Biaxial strain in the (100) plane as a handle on the volume per atom of CrAl2FeGe2 (P-4m2)

The task is to find the biaxial strain in the (100) plane that brings the volume per atom of CrAl2FeGe2 (P-4m2) to 14.83 Å³, within 0.03 Å³, using PBEsol in VASP 6.6.1. Here the choice is fixed in advance: a run is possible at 0, +1, +2 and +3 % and at no other setting.

Starting with 0 %, the result is 14.50 Å³.

With the value too low, and given that stretching a crystal usually gives it more volume, the next setting to try is +1 %. It gives 14.68 Å³.

A straight line through the last two runs hits the target at about +1.8 %. The nearest available setting is +2 %, and there we get 14.85 Å³.

So we are within the tolerance of the target and can stop here.